The goal is a density of 4.079 g/cm³ for Ga6SeS5 (Cm), with a tolerance of 0.007 g/cm³, and the setting we vary is the biaxial strain in the (100) plane. Each run is a PBE+D3(BJ) calculation in GPAW. The set of possible runs is limited to 0, +1, +2 and +3 %.

So first we try +2 %. That gives 3.988 g/cm³. The current value is too low. It is known that stretching a crystal usually lowers its density. Following that, the next setting is +1 %, with a result of 4.037 g/cm³.

Using a straight line through the two latest runs, we'd expect the target at about +0.1 %. We run the nearest setting, 0 %, and get 4.083 g/cm³. That meets the target: at 0 % we get 4.083 g/cm³, after three runs in total.